At which biaxial strain in the (001) plane does the mean nearest-neighbour distance of W3MoO12 (P4mm) come to 1.909 Å, within 0.003 Å? This was determined from PET-OMat-S calculations in UPET 0.3.1. The available settings are limited to -1.6, -0.8, 0, +0.8 and +1.6 %.

At 0 %, a value of 1.870 Å is obtained. The value so far is too low. Since stretching a crystal usually moves its atoms apart, the next run uses +0.8 %, which gives 1.889 Å. The linear estimate based on the last two points is about +1.64 %. Since +1.6 % is the nearest setting that can be used, it was run next and yields 1.907 Å. With this, the tolerance is satisfied and the search was stopped.